At which biaxial strain in the (001) plane does the mean nearest-neighbour distance of ScIn3 (Cu3Au type) reach 3.1172 Å, within 0.0040 Å? Calculations with PBEsol in Quantum ESPRESSO can answer this. Runs were possible at a fixed set of settings only. These were -2, -1, 0, +1 and +2 %.

A first calculation at 0 % gives 3.1469 Å. It is known that stretching a crystal usually moves its atoms apart. With the value too high, the search turns to −1 %. The result there is 3.1154 Å. That meets the target of 3.1172 Å, so the search is over. To hit 3.1172 Å exactly, the setting would be roughly −0.94 %, judging by interpolation between the runs.